Matching a wanted product of resistivity and mean free path for MgAg (CsCl type) by adjusting the pressure

Target: a product of resistivity and mean free path of 8.61 ×10⁻¹⁶ Ω m² for MgAg (CsCl type), give or take 0.04 ×10⁻¹⁶ Ω m². The setting to find is the pressure. Calculations are done with PBEsol in the unnamed plane-wave code. The available settings are 0, 5, 10 and 15 GPa. There are no runs at any other setting.

First run, at 0 GPa: 9.14 ×10⁻¹⁶ Ω m². Too high at an extreme setting means the search can only move one way. The next run uses 5 GPa and returns 8.88 ×10⁻¹⁶ Ω m². Draw a straight line through the last two points: it hits the target near 10.2 GPa. We take 10 GPa, the closest setting, and get 8.68 ×10⁻¹⁶ Ω m². The last step helped but fell short, so 15 GPa next. It gives 8.49 ×10⁻¹⁶ Ω m². Between 10 GPa and 15 GPa there is no further setting, and the target of 8.61 ×10⁻¹⁶ Ω m² lies between their results. Neither is close enough. The nearest is 10 GPa with 8.68 ×10⁻¹⁶ Ω m², and a straight line through the two results crosses 8.61 ×10⁻¹⁶ Ω m² at about 11.8 GPa.